At which biaxial strain in the (0001) plane does the electronic permittivity of Ge3N4 (P31c) reach 5.129, within 0.004? To answer this I ran calculations with PBEsol in the unnamed plane-wave code. As it stands, we can compute results at -2.4, -1.6, -0.8 and 0 % and at no other settings.

The starting point was 0 %, where the result was 5.193. With the extreme setting of the first run giving too high a result, every remaining candidate lay on a single side of it. Of these, -1.6 % was tried next, and the calculation returned 5.127. With this result the target is met within the tolerance, after two runs.